We look for the pressure that brings the change in volume per atom of Al6Sb2P3N (P3m1) to -4.11 % (tolerance 0.30 %), calculating with PBE in VASP. Only the settings 1.5, 3, 4.5 and 6 GPa are available for runs.

Starting at 4.5 GPa, the result is -5.89 %.

That is too low, and one run does not show which way to go, so a second run is made at 6 GPa. It gives -7.55 %.

A linear estimate from the last two points puts the target near 2.9 GPa. We run at 3 GPa, the closest setting, and get -4.07 %.

The result lies within the tolerance, and the search ends after three runs.

The runs discussed on this page are summarised in the table below, in the order they were made.

```
pressure (GPa)  change in volume (%)
4.5                            -5.89
6                              -7.55
3                              -4.07
```